We ask at which biaxial strain in the (001) plane the volume per atom of Sr2ZnN2 (I4/mmm) reaches 19.23 Å³, within 0.04 Å³. PBEsol calculations in VASP 6.6.1 answer this. Calculations are available only at -1, 0, +1 and +2 %.

Run one uses +1 % and gives 18.91 Å³.

The current result is too low. It is known that stretching a crystal usually gives it more volume. The search therefore moves to +2 %, which gives 19.21 Å³. This is within the tolerance of the target, so the search stops.